Tuning the lattice parameter a of CdTe (zinc blende) by share of Cd replaced by Hg

For CdTe (zinc blende), the share of Cd replaced by Hg is varied until the lattice parameter a is 6.395 Å within 0.002 Å. All runs use LDA in GPAW. The settings open to calculation are 0, 25, 50, 75 and 100 %, and no others.

A first run at 100 % yields 6.431 Å.
Run one, at the limit of the range, gave too high a value, which leaves the settings on one side. Of these, 75 % is next and yields 6.419 Å.
Taking the last two runs as a straight line, the target falls at about 25 %. The closest setting available, 25 %, yields 6.396 Å.
That is close enough to the target, so the search stops here.